This section determines the biaxial strain in the (001) plane at which the in-plane stress of Ta5Ge3 (I4/mcm) reaches -1.88 GPa, within 0.30 GPa. The question is answered by calculations with PET-OMAD-S in UPET 0.3.1. Only the settings -1, -0.5, +0.5 and +1 % are accessible to calculation.

A first calculation is carried out at +0.5 % and returns 1.67 GPa.

The result so far is too high. The relation that more stretching needs more tensile stress determines the side on which the search continues, and the calculation at -0.5 % yields -1.74 GPa.

With this result the target of -1.88 GPa is met within the tolerance, and the search is complete.